**Selecting among crystals of three elements by minimum optical phonon frequency**

This section follows a search through 10 crystals of three elements for a minimum optical phonon frequency of 113.6 cm⁻¹, with a tolerance of 5.0 cm⁻¹, where each candidate was calculated in turn with PBEsol in VASP.

For each candidate, the bulk modulus is already known from previous calculations and is shown below.

```json
[
  {"candidate": "Nb2AsC", "structure": "P6_3/mmc", "bulk modulus (GPa)": 223.3},
  {"candidate": "TiTaW2", "structure": "F-43m", "bulk modulus (GPa)": 236.2},
  {"candidate": "HgCdTe2", "structure": "P-4m2", "bulk modulus (GPa)": 41.7},
  {"candidate": "CsCrS2", "structure": "R-3m", "bulk modulus (GPa)": 60.5},
  {"candidate": "Al2SbAs", "structure": "C222", "bulk modulus (GPa)": 61.8},
  {"candidate": "Y2AlN3", "structure": "P-3m1", "bulk modulus (GPa)": 186.1},
  {"candidate": "GaCo2Re", "structure": "Heusler", "bulk modulus (GPa)": 242.2},
  {"candidate": "ZrTa3C4", "structure": "Pmmm", "bulk modulus (GPa)": 316.6},
  {"candidate": "Ni2AsP", "structure": "P-6m2", "bulk modulus (GPa)": 170.0},
  {"candidate": "Zn3Te2S", "structure": "P3m1", "bulk modulus (GPa)": 56.0}
]
```

Among crystals of three elements, a higher bulk modulus has mostly gone along with a higher minimum optical phonon frequency in earlier results, which served as a guide in this search.

The search begins with GaCo2Re, which gives a minimum optical phonon frequency of 167.2 cm⁻¹.

Since the result lies above the target, the next candidate has a lower bulk modulus. It is Y2AlN3, at 186.1 GPa, and it gives 125.4 cm⁻¹.

A linear estimate based on the last two results suggests a bulk modulus of about 170.3 GPa. The nearest remaining candidate is Ni2AsP, at 170.0 GPa, with a result of 111.3 cm⁻¹.

The value is close enough to 113.6 cm⁻¹ to identify this crystal as the one sought, after three runs.